## Screening of crystals of space group R-3c that contain oxygen for a specified minimum direct gap

We require a crystal, from 13 crystals of space group R-3c that contain oxygen, whose minimum direct gap is 1.17 eV (tolerance 0.10 eV). Each candidate is calculated in turn with SIESTA at the PBE level.

Values of formation energy from earlier calculations are available for all candidates and are given here.

```
candidate  formation energy (eV/atom)
Ba4PtO6                       −2.2916
GaInO3                        −1.5822
Ca4PtO6                       −2.4586
NaNO3                         −1.0200
LiNbO3                        −2.7072
YAlO3                         −3.3264
GaBiO3                        −1.4307
YGaO3                         −2.6814
Sr4PtO6                       −2.4064
LiNO3                         −1.0438
PtPb4O6                       −0.9216
LuScO3                        −3.4458
Sc2O3                         −3.6148
```

The selection draws on earlier results for crystals of space group R-3c that contain oxygen, in which a higher formation energy has mostly been accompanied by a smaller minimum direct gap. The first candidate is Sr4PtO6, with a minimum direct gap of 2.08 eV. Since the value is too high, the search moves to a higher formation energy and takes GaInO3 (−1.5822 eV/atom), which yields 1.15 eV. That matches the target of 1.17 eV, so this is the crystal being looked for.